The aim here is to find the biaxial strain in the (0001) plane at which the in-plane stress of NaCNO (R3m) reaches −0.57 GPa, to within 0.10 GPa. This was done with calculations using SevenNet-0 in SevenNet. In practice, runs were possible at the following settings and no others: -2.4, -1.2, +1.2 and +2.4 %.

At +2.4 %, the first calculation gives 0.89 GPa. It is known that more stretching needs more tensile stress. As the result up to this point was too high, this pointed towards −1.2 %, which gave −0.53 GPa. As this falls within the tolerance, no further runs were needed.